This search concerns K4BrCl3 (Pmmm): which biaxial strain in the (010) plane gives a minimum direct gap of 5.825 eV, within 0.003 eV? Each run is an LAK calculation in VASP. Before these calculations, the structures were relaxed with LDA. We can only run the calculations at -2.4, -1.2, 0, +1.2 and +2.4 %.

At -1.2 %, the first result is 5.817 eV. Since the value is too low and one run cannot tell the direction, we also run at +1.2 %. The result is 5.763 eV.

This moved away from the target. We switch to the other side and run at -2.4 %, which gives 5.825 eV. The value lies within the tolerance of the target, so no further runs are needed.